For GeBi2Te2S2 (R3m), the volume per atom should come to 28.0 Å³, within 0.1 Å³. Calculations with rVV10 in the unnamed plane-wave code determine the pressure needed. Calculations are available only at the following settings: 0, 0.5, 1 and 1.5 GPa.

The search begins at 0 GPa, with a result of 29.0 Å³.
So far the result is too high. It is known that pressure lowers the volume per atom. The search therefore continues with 1 GPa and obtains 28.3 Å³.
A straight line through the last two runs reaches the target at about 1.43 GPa. The nearest available setting is 1.5 GPa, which gives 28.0 Å³.
With this value inside the tolerance, no further runs are needed.